For VSi2 (P6_422), the aim is a surface energy of 1.834 J/m², within 0.005 J/m². The question is what thickness of a film with (0001) faces gets there, and MACE-MPA-0 calculations in MACE answer it. The calculations can only be run at a fixed set of settings: 4.2, 6.4, 8.5 and 10.6 Å.

Starting at 8.5 Å, the calculation gives 1.930 J/m². The value is above the target. With a single point the direction is unclear, so the next run is at 10.6 Å, giving 1.943 J/m². Moving that way only made things worse. On the other side, at 4.2 Å, the value is 1.834 J/m². That is within the tolerance, so the search ends after three runs.